We want the pressure at which K6Si2O7 (P2_1/c) has a lattice parameter a of 6.3576 Å, give or take 0.0300 Å. The runs below use PBE in VASP. For this one, runs can be done at 0, 4, 8 and 16 GPa and nowhere in between.

Starting at 0 GPa, the run gives 6.5322 Å. At this point the result is too high. The physics helps here: pressure usually shortens the lattice parameters. So 8 GPa is the sensible next step, and it returns 6.1962 Å. Drawing a straight line through the last two points puts the target near 4.2 GPa. The closest setting I can use is 4 GPa, and it gives 6.3413 Å. The result is within the tolerance around the target, which ends the search after three runs.